Which of the crystals that contain aluminium has the wanted longitudinal speed of sound

The goal is to find, among 9 crystals that contain aluminium, a crystal whose longitudinal speed of sound is 5.1 km/s to within 0.1 km/s. The longitudinal speed of sound was computed with SevenNet-l3i5 in SevenNet 0.13.0, candidate by candidate.

The table lists the mean atomic mass of each candidate, which was known beforehand:

```
candidate  structure  mean atomic mass (u)
AlInO3           R3c                 37.96
TaAl2Cu       P4/mmm                 74.61
Lu2ScAlO6        R-3                 51.79
Al3NiCu        P-3m1                 40.64
Al2GaInS6         R3                 43.09
AlGa3Au2       Pn-3m                105.02
Al4NiRu         R-3m                 44.62
LuAl2GaO6         R3                 39.47
Sc4AlGaN6       C2/m                 30.05
```

For crystals that contain aluminium, earlier results suggest that those with a higher mean atomic mass mostly have a lower longitudinal speed of sound. That helps narrow down which candidate to try. First up: AlGa3Au2, with a longitudinal speed of sound of 3.1 km/s. Too low. Moving to a lower mean atomic mass, the next candidate is TaAl2Cu (74.61 u), which gives 5.1 km/s. This one meets the target of 5.1 km/s, so the search ends here after two runs.